### Search over pressure for a chosen minimum direct gap of MgZn3Se2S2 (P3m1)

The aim was to find the pressure at which the minimum direct gap of MgZn3Se2S2 (P3m1) reached 1.802 eV, within 0.020 eV. Calculations with PBEsol in GPAW were used. Runs were possible only at 0, 2, 4 and 8 GPa.

The search started at 0 GPa, which gave 1.689 eV. Run 1, at the end of the range, fell short of the target. The search therefore continued on the one remaining side with 4 GPa, which gave 1.897 eV. The last two results, joined by a straight line, pointed to about 2.2 GPa. The nearest setting was 2 GPa, which gave 1.799 eV. This was within the tolerance, and the search for 1.802 eV ended after three runs.

The runs were carried out in the following order.

```
pressure (GPa)  minimum direct gap (eV)
0                                 1.689
4                                 1.897
2                                 1.799
```